### Finding the biaxial strain in the (001) plane that gives MoO3 (P2_1/m) its wanted band gap

This search targets a band gap of 2.886 eV, within 0.020 eV, for MoO3 (P2_1/m). The variable is the biaxial strain in the (001) plane, and TASK calculations in VASP 6.6.1 supply each value. We take the geometries from an earlier relaxation with r2SCAN+rVV10. Only the settings 0, +1.5, +3 and +4.5 % enter the calculations, so the answer must come from among them.

The first run, at +3 %, gives 3.079 eV.

The value lies above the target. One run alone does not reveal the direction, so we try 0 % next and obtain 2.667 eV.

A straight line through the last two runs reaches the target at about +1.6 %. The nearest available setting is +1.5 %, and it gives 2.889 eV.

This is within the tolerance of the target value, so the search ends.